Calculations with r2SCAN+D3(BJ) in VASP 6.6.1 were used to find the biaxial strain in the (001) plane at which Hf3Te2 (I4/mmm) has a volume per atom of 24.1 Å³, within 0.1 Å³. Calculations are available only at -1.2, 0, +1.2 and +2.4 %.

A first calculation at +1.2 % yielded 24.9 Å³.

So far the result is too high. It is known that stretching a crystal usually gives it more volume. The search therefore moves to -1.2 %. There the value is 24.1 Å³. This lies within the tolerance of the target value. No further runs are needed.